Target: a maximum zone-centre phonon frequency without LO shift of 361 cm⁻¹, with a tolerance of 8 cm⁻¹. Candidates: 8 crystals that contain antimony. Each is calculated in turn with LDA in CP2K.

We start from the mean nearest-neighbour distance of each candidate, known from earlier calculations:

```
candidate,mean nearest-neighbour distance (Å)
BiSbTe3 (R3m),3.0510
Al3Sb2As (P3m1),2.5389
Al2SbP (P3m1),2.4321
CuSbPCl (P3m1),2.5103
KCdSb (P6_3mc),2.9811
Ge2Sb2Se5 (P-3m1),2.7672
Al2SbAs (R3m),2.4950
BiSb3S6 (R3m),2.7144
```

Among crystals that contain antimony, a larger mean nearest-neighbour distance has mostly gone with a lower maximum zone-centre phonon frequency without LO shift in earlier results, and this guides which candidate we try.

For KCdSb, the first crystal calculated, the maximum zone-centre phonon frequency without LO shift is 166 cm⁻¹.

That's too low, so next is a crystal with a smaller mean nearest-neighbour distance: CuSbPCl, at 2.5103 Å. It gives 323 cm⁻¹.

Because the result is too low, Al2SbP is calculated next. Its mean nearest-neighbour distance of 2.4321 Å is smaller, and it yields 417 cm⁻¹.

From the last two results, a linear estimate places the target at a mean nearest-neighbour distance of about 2.4787 Å. Among the candidates left, Al2SbAs with 2.4950 Å is nearest. It gives 363 cm⁻¹.

That matches the target within the tolerance. This crystal is the one we were looking for.